### Finding the strain along [11-20] under uniaxial stress that gives GaP (wurtzite) the wanted mean nearest-neighbour distance

This entry searches for the strain along [11-20] under uniaxial stress at which the mean nearest-neighbour distance of GaP (wurtzite) is 2.3763 Å, allowing 0.0004 Å. vdW-DF-C09 calculations in SIESTA supply the values. The calculations can be set up at -1.2, 0, +1.2 and +2.4 %, and at no other settings.

At 0 % the result is 2.3747 Å. The value so far is too low. Since stretching a crystal usually moves its atoms apart, the next run moves to +1.2 %, which gives 2.3752 Å.

The direction was right, the step too short. At +2.4 % the value is 2.3761 Å. This lies within the tolerance of the target, so the search ends here.